The aim is the strain along [100] under uniaxial stress giving SrRuO3 (I4/mcm) a density of 6.388 g/cm³, within 0.006 g/cm³, found by r2SCAN calculations in VASP. The runs are restricted to -2.4, -1.2, 0, +1.2 and +2.4 %.

Initially, at 0 %, the value is 6.449 g/cm³.

The value so far is too high. Since stretching a crystal usually lowers its density, the next run uses +1.2 %, which gives 6.419 g/cm³.

By a straight line through the two latest runs, the target lies at about +2.4 %, so +2.4 % is next, giving 6.388 g/cm³.

This meets the target of 6.388 g/cm³: at +2.4 % the value is 6.388 g/cm³, after three runs.